Which of 10 crystals that contain ruthenium has a volume per atom of 16.6 Å³, within 0.2 Å³? We answer this by calculating one candidate at a time with MACE-MPA-0 in MACE.

The following table gives the known mean atomic mass of the candidates.

| candidate | mean atomic mass (u) |
|---|---|
| RuMo3N4 (P-6m2) | 56 |
| Sr2ScRuO6 (Fm-3m) | 42 |
| SrRuO3 (Imma) | 47 |
| NbRu (Cmmm) | 97 |
| Ti3AlRu4 (Im-3m) | 72 |
| Ca2HfRuO6 (C2/m) | 46 |
| Pd3Pt2RuSi3 (Amm2) | 99 |
| NiRu2Si6 (Immm) | 48 |
| Ta2RuW (P4/mmm) | 162 |
| Ta2RuCN2 (Cm) | 84 |

Among crystals that contain ruthenium, a higher mean atomic mass mostly goes with a larger volume per atom, as earlier results show. We use this to choose which candidate to calculate. Run 1: Pd3Pt2RuSi3, which gives 14.4 Å³. The result is below the target. We therefore choose a candidate with a higher mean atomic mass, namely Ta2RuW (162 u), and obtain 16.5 Å³. This value matches the target of 16.6 Å³, so the crystal is the one sought, and we stop here.